## Identification of a crystal with the required density among crystals that contain zinc

The search covers 13 crystals that contain zinc, with a target density of 5.368 g/cm³ and a tolerance of 0.300 g/cm³. Calculations are made with PBEsol in VASP 6.6.1, one candidate at a time. The following table gives the mean atomic mass of each candidate, known in advance.

```
candidate      structure  mean atomic mass (u)
Zn2Be3Cd2S7          R3m                 43.36
MgZnSn2O4         P4/mmm                 48.89
Zn3Hg2Se3S2          R3m                 89.84
Zn2Cu4GeSnSe8         C2                 75.50
ZnGa2O4           spinel                 38.40
Hf2Ti2ZnAu            Cm                119.18
MgZnAsF             P3m1                 45.90
ZnPbB4              Pmmm                 52.64
ZnBeS2            P6_3mc                 34.63
ZnAu3               Cmmm                164.07
Zn3HgS4            P-4m2                 65.62
Zn2TeSe            P-6m2                 84.33
ZrZn4Sb2P2        P4/mmm                 73.13
```

Earlier results for crystals that contain zinc show that those with a higher mean atomic mass mostly have a higher density. This is used to guide the choice of candidates.

A density of 11.182 g/cm³ is obtained for Hf2Ti2ZnAu, the first candidate. Since the value is too high, Zn3HgS4 is calculated next for its lower mean atomic mass of 65.62 u. The result is 5.276 g/cm³. The search ends with Zn3HgS4, whose value of 5.276 g/cm³ meets the target of 5.368 g/cm³ after two runs.